## A target reflectance at 589 nm among crystals of two elements

Using VASP 6.6.1 with r2SCAN+D3(BJ), reflectance at 589 nm is calculated candidate by candidate to find which of 16 crystals of two elements reaches 48.61 % within 1.00 %. The table below lists the band gap of each candidate, known from earlier calculations.

| candidate | structure | band gap (eV) |
|---|---|---|
| MoSe2 | P6_3/mmc | 0.96 |
| SnS2 | P6_3mc | 1.59 |
| SnS2 | P6_3/mmc | 0.45 |
| HfS2 | P6_3/mmc | 0.42 |
| SiSe2 | CdI2 type | 0.73 |
| TiS2 | P6_3/mmc | 0.00 |
| ZrS2 | CdI2 type | 1.17 |
| SiO2 | CdI2 type | 7.20 |
| CO2 | Cmce | 7.22 |
| RuO4 | C2/c | 2.58 |
| TiSe5 | Cmcm | 0.00 |
| SiS2 | CdI2 type | 1.74 |
| TaS2 | R-3m | 0.00 |
| AuCl3 | P2_1/c | 1.39 |
| SiTe2 | CdI2 type | 0.00 |
| ZrS2 | P6_3/mmc | 0.27 |

Among crystals of two elements, a larger band gap has mostly gone with a lower reflectance at 589 nm in earlier results. The choice of candidates follows this trend. Starting with AuCl3 yields 28.43 %. A smaller band gap is needed, and TiSe5 (0.00 eV) is calculated next, returning 48.51 %. With this, the crystal sought is found after two runs.